## GaP (zinc blende): biaxial strain in the (110) plane required for a specified in-plane stress

This search looks for the biaxial strain in the (110) plane that brings the in-plane stress of GaP (zinc blende) to -3.20 GPa, to within 0.30 GPa, using PET-OMAD-S calculations in UPET. Runs are available only at the following settings: -2, -1, +1 and +2 %.

The search starts at +1 %, where the result is 1.63 GPa. -2 % is chosen next because the value is too high and more stretching needs more tensile stress. The calculation returns -3.36 GPa.

This value is close enough to the target, and the search stops here. An interpolation between the runs puts the exact target of -3.20 GPa near -1.90 %.